For Si3GeSnC3 (Pmm2), we want the strain along [100] under uniaxial stress that gives a density of 4.717 g/cm³ within 0.007 g/cm³. Calculations with PBE in VASP settle this. Only the settings -3, -1.5, 0, +1.5 and +3 % are available for runs.

Our first run is at 0 %. It yields 4.681 g/cm³. Our value is too low. It is known that stretching a crystal usually lowers its density. Following that, we try -1.5 % and obtain 4.715 g/cm³. That is within the tolerance, which ends the search after two runs.